**Biaxial strain in the (001) plane and the effective electron mass of Ti3N2O3 (Cmc2_1): locating a target value**

Find the biaxial strain in the (001) plane for which the effective electron mass of Ti3N2O3 (Cmc2_1) equals 1.502 mₑ, within 0.020 mₑ. The calculations use AM05 and run in VASP 6.6.1. The structures used here come from an earlier relaxation with PBE. Calculations are available only at 0, +0.8, +1.6 and +2.4 %.

At 0 %, the first calculation gives 1.338 mₑ. Since the first run sits at the end of the range and gives a value that is too low, only one direction is open. We try +1.6 %. This gives 1.512 mₑ. That is within the tolerance, and no further run is needed.